# NiPS3 (C2/m): mean nearest-neighbour distance against biaxial strain in the (001) plane

At what biaxial strain in the (001) plane does the mean nearest-neighbour distance of NiPS3 (C2/m) equal 2.124 Å to within 0.001 Å? This is determined by PBE+D3(BJ) calculations in GPAW. Calculations are available only at the following settings: -1, -0.5, 0, +0.5 and +1 %.

Starting at 0 %, the result is 2.120 Å. The setting +1 % is chosen next, since the value so far is too low and stretching a crystal usually moves its atoms apart. The calculation at +1 % gives 2.128 Å. From the last two runs a linear estimate gives about +0.50 %, so the next run is at +0.5 %, the nearest setting to it. It returns 2.124 Å. The deviation from 2.124 Å is within the tolerance. The search is complete after three runs.